This section follows a search for the pressure that gives Zn2GaAgO4 (P2/m) a lattice parameter b of 2.9750 Å, within 0.0020 Å, the lattice parameter b being calculated with PET-OMat-S in UPET. Only the settings 0, 2, 4 and 6 GPa are open to calculation, which means that the value in question has to be located within this fixed set.

The search opens with a run at 0 GPa, which gives 3.0079 Å. It is known that pressure usually shortens the lattice parameters. With the current value too high, this fixes the side on which the search must continue, and the run with 4 GPa returned 2.9757 Å. The value is within the tolerance, so the search stops at this point.